The question was at which biaxial strain in the (110) plane the density of CoNiPd2 (P4/mmm) reaches 9.838 g/cm³, to within 0.030 g/cm³. I've tried to answer it with MACE-MPA-0 calculations in MACE 0.3.16. I should mention that I'm limited to -1.5, 0, +1.5 and +3 %, and runs at any other setting aren't possible.

I started at 0 %, which gave 10.249 g/cm³. So far the value had come out too high. As stretching a crystal usually lowers its density, the sensible next step was +1.5 %, and that run gave 10.058 g/cm³.

A linear estimate from the last two points puts the target at roughly +3.2 %, so the next run was at +3 %, the closest available setting, giving 9.855 g/cm³. That falls within the tolerance, so no further runs were needed.